Candidates are calculated one after another until one has an effective electron mass of 0.747 mₑ, within 0.030 mₑ. The pool holds 12 crystals that contain scandium. The method is PBEsol in VASP 6.6.1. The band gap of every candidate is known from earlier calculations. It is listed below.

```
candidate           band gap (eV)
ScHf2TaO8 (I-4)             3.701
Sc2AlBiO6 (P-6m2)           1.832
LaScAlBiO6 (P4/n)           2.564
ScAl2Ga3N6 (Cm)             2.727
Y3Sc2InN6 (P-3m1)           0.409
LuScInN3 (I4mm)             0.351
BaSrScTaO6 (F-43m)          3.068
ScBiO3 (R3c)                3.070
ScBiO3 (Cc)                 2.610
LaScO3 (R-3c)               4.024
Sc4Cu3AgO8 (R-3m)           2.117
ScInCu2O4 (P2/m)            1.372
```

For crystals that contain scandium, the band gap and the effective electron mass tend to rise together. A larger band gap usually means a larger effective electron mass. The search uses this pattern.

1. First, ScHf2TaO8 is calculated. It gives 1.705 mₑ.
2. The target is lower. Hence ScInCu2O4 is tried, whose band gap is smaller at 1.372 eV. Its value is 0.662 mₑ.
3. If the last two results are joined by a straight line, the target corresponds to a band gap of roughly 1.562 eV. Among those not yet calculated, Sc2AlBiO6 (1.832 eV) is nearest, and the result is 0.674 mₑ.
4. The value is too low. The search moves to a larger band gap. For Sc4Cu3AgO8, with 2.117 eV, the result is 0.609 mₑ.
5. The calculation for Sc4Cu3AgO8 did not bring the target closer. Clearly the band gap does not decide alone. The search continues. A result that is too low calls for a larger band gap. The candidate LaScAlBiO6 has 2.564 eV. It yields 0.759 mₑ.

This crystal meets the target of 0.747 mₑ. The search ends here.